## Finding the pressure at which MgSn5O6 (Cm) reaches a target lattice parameter c

Finding the pressure at which the lattice parameter c of MgSn5O6 (Cm) is 6.9261 Å, within 0.0200 Å, took several PBE+D3(BJ) calculations in VASP 6.6.1, which I describe below. I should add that I can only run the calculations at 0, 3, 6 and 9 GPa and at nothing in between.

My starting point was 0 GPa, and the result there was 7.1716 Å. Since the value was too high and pressure usually shortens the lattice parameters, the sensible next step was 6 GPa. It gave 6.8643 Å. I then tried 3 GPa, between 0 GPa and 6 GPa, since the target lies between the results at those two settings. The result was 6.9826 Å. No setting reached the target in the end. 3 GPa and 6 GPa are neighbours among the available settings, and 6.9261 Å lies between their results, yet neither result falls within the tolerance. The closer of the two is 3 GPa, with 6.9826 Å, and a straight line between them reaches the target at about 4.4 GPa.